Sought: a crystal among 10 crystals of space group P4/mmm with a maximum zone-centre phonon frequency without LO shift of 363.8 cm⁻¹, to within 6.0 cm⁻¹. Calculations use PET-MAD-S 1.6 in UPET, one candidate after another. The table lists the bulk modulus for each candidate, taken from earlier calculations.

```json
[
  {"candidate": "CaMgS2", "bulk modulus (GPa)": 67},
  {"candidate": "Al5RhW2", "bulk modulus (GPa)": 166},
  {"candidate": "NbAl2Ir", "bulk modulus (GPa)": 182},
  {"candidate": "In2SbP", "bulk modulus (GPa)": 65},
  {"candidate": "TaWGe4", "bulk modulus (GPa)": 154},
  {"candidate": "Zr2TiAl", "bulk modulus (GPa)": 93},
  {"candidate": "ZrVCN", "bulk modulus (GPa)": 260},
  {"candidate": "TiAgRu2", "bulk modulus (GPa)": 165},
  {"candidate": "Ta2Al5Cu", "bulk modulus (GPa)": 139},
  {"candidate": "Y2PCl3", "bulk modulus (GPa)": 58}
]
```

Among crystals of space group P4/mmm, a higher bulk modulus mostly goes with a higher maximum zone-centre phonon frequency without LO shift, according to earlier results. The choice of candidate follows this. First up is Zr2TiAl, with a result of 272.1 cm⁻¹. Too low, so the search moves to a higher bulk modulus. Ta2Al5Cu, at 139 GPa, gives 364.6 cm⁻¹. Its result matches the target of 363.8 cm⁻¹ within the tolerance, and the search stops after two runs.